# Determining the biaxial strain in the (111) plane that yields a target density in SrCoO3 (cubic perovskite)

The aim is to determine the biaxial strain in the (111) plane at which the density of SrCoO3 (cubic perovskite) reaches 5.842 g/cm³ to within 0.020 g/cm³. The question is addressed through calculations with PBEsol in GPAW. Runs were possible at -2, -1, 0, +1 and +2 % only, and the discussion below is confined to these settings.

A first run is made at +1 %, yielding 5.889 g/cm³. At +2 %, the calculation gives 5.811 g/cm³. This setting was selected because the preceding value was too high and because stretching a crystal usually lowers its density. Although the target of 5.842 g/cm³ falls between the results obtained for +1 % and +2 %, which are neighbouring settings, neither result lies within the tolerance. Of the two, +2 % comes closest, giving 5.811 g/cm³. A straight line drawn between the two results would meet the target at roughly +1.6 %.